I wanted to find the strain along [0001] under uniaxial stress at which ZnO (wurtzite) has a band gap of 0.686 eV, give or take 0.004 eV, and used PBE in the unnamed plane-wave code to get there. Runs are only possible at -1.2, 0, +1.2 and +2.4 %, so I'll stick to those.

My first run was at 0 %, which gives 0.744 eV. This is above the target, but one run isn't enough to know where to go, so the second run was at -1.2 %, giving 0.769 eV.

The straight line through the last two results hits the target around +2.8 %. The closest setting is +2.4 %, and that gives 0.683 eV. Since this is within the tolerance, I ended the search here.